This section searches 10 crystals of space group Pm for a band gap of 0.4 eV, with a tolerance of 0.1 eV. The band gap of each candidate is computed in turn with GPAW 26.7.0 at the HSE06@PBE level. Before the calculations, the structures were relaxed using PBE.

Known values of mean atomic mass for each candidate are given in the table.

```
candidate      mean atomic mass (u)
Zn4TeSe2S                        72
La2Y2N3F3                        55
Mg3Zn5O8                         33
Si3Ge                            39
Li6MoSiO8                        18
Na2BiH2I                         64
Mg2AlGaIn2O8                     36
Zn7HgSe7S                        78
MgHg3SeS3                       100
InBiSb2Te4Se2                   124
```

Earlier results for crystals of space group Pm show that those with a higher mean atomic mass mostly have a smaller band gap. This was used to guide the choice.

1. For the first candidate, Si3Ge, the result is 1.1 eV.
2. Since the value is too high, the next candidate should have a higher mean atomic mass. Na2BiH2I (64 u) is chosen and gives 1.0 eV.
3. The result is too high, so a crystal with a higher mean atomic mass is chosen next: Zn7HgSe7S, with 78 u. It gives 1.5 eV.
4. The result for Zn7HgSe7S moved away from the target, against the rule of thumb. The mean atomic mass therefore does not determine the result alone. Since the value is too high, the next candidate should have a higher mean atomic mass. MgHg3SeS3 (100 u) is chosen and gives 0.8 eV.
5. A straight line through the last two results puts the target at a mean atomic mass of about 113 u. Of the crystals left, InBiSb2Te4Se2 comes nearest, at 124 u, and gives 0.4 eV.

With this result the search is complete: this crystal is the one required.